Calculations with LDA in FLEUR MaX-R8.1 are carried out on 12 crystals of space group P6_3/mmc, one at a time, to find one with a minimum direct gap of 0.83 eV, within 0.08 eV. The crystal structures used in these calculations had previously been relaxed with r2SCAN.

The following table lists the candidates and their known mean atomic mass.

| candidate | mean atomic mass (u) |
|---|---|
| AlAgO2 | 41.71 |
| LiNbO2 | 32.96 |
| ScGaO3 | 32.54 |
| MgWN2 | 59.04 |
| AlAgS2 | 49.74 |
| AgCl | 71.66 |
| Li3P | 12.95 |
| YN | 51.46 |
| Li3N | 8.71 |
| LiYO2 | 31.96 |
| AlAgSe2 | 73.20 |
| MgMoN2 | 37.07 |

Previous calculations on crystals of space group P6_3/mmc show a tendency for the minimum direct gap to be smaller when the mean atomic mass is higher. This tendency informs the choice of the next candidate.

1. For LiNbO2, the first crystal considered, the calculation gives 1.63 eV.
2. This is too high, so a crystal with a higher mean atomic mass is chosen next: YN, with a mean atomic mass of 51.46 u. It gives 0.87 eV.

With this result the search is complete after two runs. The crystal matches 0.83 eV within the tolerance.